Here we look for a crystal with a minimum direct gap of 1.2 eV, within 0.1 eV, among 9 crystals of space group I-4m2 that contain phosphorus. One candidate at a time is calculated with r2SCAN using VASP 6.6.1. As a preparation step, all crystal structures were relaxed with PBE.

The following table shows the mean atomic mass of each candidate, known in advance.

| candidate | mean atomic mass (u) |
|---|---|
| Al4GaP5 | 33.3 |
| In5AsP4 | 77.3 |
| Al3Sb2P | 59.2 |
| Al2GaP2N | 33.3 |
| Sc2AsPO8 | 27.0 |
| Al2InP2N | 40.8 |
| Ga5AsP4 | 54.7 |
| Ga5As2P3 | 59.1 |
| Ga2In3P5 | 63.9 |

Here a trend helps: among crystals of space group I-4m2 that contain phosphorus, a higher mean atomic mass mostly goes with a smaller minimum direct gap, according to earlier results. This guides which candidate to try next.

Starting with Sc2AsPO8, the calculation yields 4.5 eV.

Because the result is too high, we choose In5AsP4, whose mean atomic mass of 77.3 u is higher. Its result is 0.6 eV.

Next, we draw a straight line through the last two results. It meets the target near a mean atomic mass of 69.6 u, so we take Ga2In3P5, the closest remaining candidate at 63.9 u, and get 1.2 eV.

The result for Ga2In3P5 is 1.2 eV, close enough to 1.2 eV, so the search ends after three runs.